## Identification among crystals that contain silicon of a crystal with a given band gap

From a set of 12 crystals that contain silicon, a crystal with a band gap of 5.8 eV (tolerance 0.1 eV) is sought. The calculations are carried out with PW91 in ABINIT, for one candidate at a time. The calculations start from structures that had already been relaxed at the PBE level.

The values of the mean atomic mass, known beforehand for all candidates, are given in the table below.

| candidate | structure | mean atomic mass (u) |
|---|---|---|
| Si5Ge3 | P-43m | 44.8 |
| SnSiO4 | P-42_1m | 35.1 |
| Hf3Si3N8 | R3 | 52.3 |
| W2MoSi5Ge | Cm | 75.2 |
| SiO2 | P3_121 | 20.0 |
| Si7SnC8 | P3m1 | 25.7 |
| ScVSi2 | Pmma | 38.0 |
| SiC | NiAs type | 20.0 |
| HfSi2 | Fddd | 78.2 |
| HfTa2Si6 | C222 | 78.8 |
| SiC | wurtzite | 20.0 |
| SiC | P3m1 | 20.0 |

For crystals that contain silicon, previous results show a tendency for the band gap to be smaller where the mean atomic mass is higher. This is used to guide the search.

Calculated first, Si7SnC8 gives a band gap of 0.7 eV. Too low. The search turns to SiO2, whose mean atomic mass of 20.0 u is lower, and finds 5.7 eV. With this result inside the tolerance, the crystal sought has been found after two runs.